The question is which of 12 crystals of space group C2/m has a minimum direct gap of 3.3 eV. A tolerance of 0.1 eV is allowed. Each candidate is calculated one at a time with PBEsol in VASP. For every candidate, the mean atomic mass is already known. It is listed below.

```
candidate   mean atomic mass (u)
Li5NbO5                    18.87
InAsOF5                    37.59
Sn2SO5                     43.68
K2LaScTe4                  96.56
Sr2HfTiO6                  49.76
Ge3SnTe4                  105.88
ScGa2In3N6                 51.08
Ca2BiSbO6                  50.69
Cd2HgC3N6                  45.46
ZnGeO3                     37.20
ZnAl4SnO8                  30.00
Mg3Te2Se                   67.85
```

For crystals of space group C2/m, mean atomic masses and minimum direct gaps mostly move in opposite directions in earlier results. So a higher mean atomic mass points to a smaller minimum direct gap. The choice follows this rule.

1. First candidate: Sr2HfTiO6, with a minimum direct gap of 2.7 eV.
2. The value falls short of the target. We pick a lower mean atomic mass. ZnAl4SnO8 has 30.00 u and yields 1.4 eV.
3. The value for ZnAl4SnO8 moved further from the target. The tendency with mean atomic mass does not hold here. The search proceeds. As the result is too low, the search moves to a lower mean atomic mass and takes Li5NbO5 (18.87 u), which comes out at 3.2 eV.

That is the crystal we wanted. The search took three runs.